For SiPb2Se4 (P2_1/c), I want to know at which biaxial strain in the (001) plane the minimum direct gap equals 1.515 eV to within 0.010 eV. I run PySCF 2.15.1 with LDA at a series of settings to find out. Before these calculations, the structures had been relaxed with PBEsol. I can only run calculations at the following settings: -1.5, -0.75, 0, +0.75 and +1.5 %.

At -0.75 % I get 1.304 eV. The value is too low so far. With only one point the direction is unknown, so next I calculated at -1.5 % and got 1.229 eV. Fitting a line to the last two runs puts the target at about +1.36 %, so I went to +1.5 % as the nearest setting. It gives 1.518 eV. With that, the target of 1.515 eV is met within the tolerance, after three runs in total.